Biaxial strain in the (001) plane and the in-plane stress of In2O3 (Ia-3)

Calculations with MACE-MPA-0 in MACE show at which biaxial strain in the (001) plane the in-plane stress of In2O3 (Ia-3) comes to -3.920 GPa, within 0.600 GPa. The calculations can be done at -2.4, -1.2, +1.2 and +2.4 % only.

First, a run at -1.2 %. It gives -2.817 GPa.

The value so far is too high. It is known that more stretching needs more tensile stress. The next run therefore used -2.4 % and gave -5.811 GPa. The search stops here with no match. The results for -2.4 % and -1.2 % enclose the target of -3.920 GPa, but neither is close enough. Of the two, -1.2 % is closer, with -2.817 GPa. A linear estimate puts the target at about -1.6 %.